LiMg6InO8 (P4/mmm): solving for the biaxial strain in the (110) plane at a given band gap

We want the biaxial strain in the (110) plane at which LiMg6InO8 (P4/mmm) has a band gap of 2.179 eV, to within 0.010 eV. The runs use PBE in VASP. The available settings are -0.75, 0, +0.75 and +1.5 %. There are no runs at any other setting.

We start at -0.75 %. That gives 2.273 eV. Too high at an extreme setting means the search can only move one way. The next run uses 0 % and returns 2.217 eV.

Draw a straight line through the last two points: it hits the target near +0.51 %. We take +0.75 %, the closest setting, and get 2.153 eV. 0 % and +0.75 % are neighbouring settings, and the target of 2.179 eV lies between their results. Neither result is within the tolerance, so no setting qualifies. The closest is +0.75 %, at 2.153 eV. A straight line between the two results reaches 2.179 eV at about +0.45 %.